## Which of the films with (110) faces meets a set work function

Which of 15 films with (110) faces has a work function of 4.74 eV, within 0.04 eV? To answer this, PBEsol calculations in GPAW were run for one candidate at a time.

Each candidate's mean nearest-neighbour distance, as obtained in earlier calculations, is given in the following table.

```
candidate,crystal structure,film,mean nearest-neighbour distance (Å)
Ti2AlGa(110),Pmmm,6.9 Å,2.74
Co4AgPd(110),–,"7 Å, Ag at the surface",2.40
ZrSiGe(110),F222,6.6 Å,2.59
HfOs(110),CsCl type,11.4 Å,2.74
InTe(110),rock salt,4.4 Å,2.93
Fe5Cu2(110),–,"14 Å, Cu at the surface",2.42
SrB6(110),Pm-3m,8.9 Å,1.87
InAuSn2(110),P4/mmm,9.7 Å,2.99
LiMgPdSn(110),F-43m,6.8 Å,2.71
BaGe5(110),Imma,8.4 Å,2.68
Si2GeC(110),I-42d,5.3 Å,1.98
Re2Si(110),I4/mmm,10.3 Å,2.51
InPbTe2(110),P4/mmm,12.6 Å,3.05
AlWAs(110),I4mm,11.6 Å,2.60
FePt(110),P4/mmm,3.8 Å,2.56
```

Earlier data on films with (110) faces linked a larger mean nearest-neighbour distance with a smaller work function in most cases. This relation, limited to films with (110) faces, directed the search.

1. Candidate 1, InPbTe2(110), gave a work function of 4.36 eV.
2. Below target, so the search moved to a smaller mean nearest-neighbour distance: LiMgPdSn(110) (2.71 Å) gave 4.00 eV.
3. For LiMgPdSn(110), the value went the wrong way despite the rule of thumb. The mean nearest-neighbour distance alone did not decide the outcome, and the search went on. Since the value fell short of the target, Si2GeC(110) was chosen for its smaller mean nearest-neighbour distance of 1.98 Å. Its result was 4.72 eV.

This crystal met the target, so the search stopped here.